This search went through 15 crystals of space group Pm-3m to find one with a density of 4.858 g/cm³, within 0.200 g/cm³, with the density obtained for each candidate in turn from MACE-MPA-0 calculations in MACE 0.3.16. Before the search, the mean atomic mass of every candidate was already known. The values are listed here.

```
candidate    mean atomic mass (u)
Sc3AlN                         35
Ba3ZnO                         99
BaCd3Se4                       99
LaY3N4                         58
La3InO                        110
Li8Cd4Pd3Sn                    59
Mg4Se3S                        46
Gd3InN                        120
Mg3SnSe4                       63
K3AuO                          66
Ti3VN4                         31
Sc3GaO                         44
BaCa3O                         55
Ca3PN                          33
Ba3SnO                        109
```

For crystals of space group Pm-3m, earlier results had shown that the mean atomic mass and the density mostly rose together, with a higher mean atomic mass giving a higher density. We relied on this when choosing.

First, Sc3GaO was calculated, giving a density of 4.374 g/cm³. Because the last result was too low, BaCa3O, with a higher mean atomic mass of 55 u, was calculated next and gave 3.023 g/cm³. With BaCa3O, the result moved away from the target although the rule of thumb suggested otherwise, so the mean atomic mass was not the only factor at work. The search continued. Since the value was too low, the next candidate had a higher mean atomic mass. This was Ba3ZnO, with a mean atomic mass of 99 u, and it gave 4.915 g/cm³. This crystal met the requirement, and no further candidates were checked.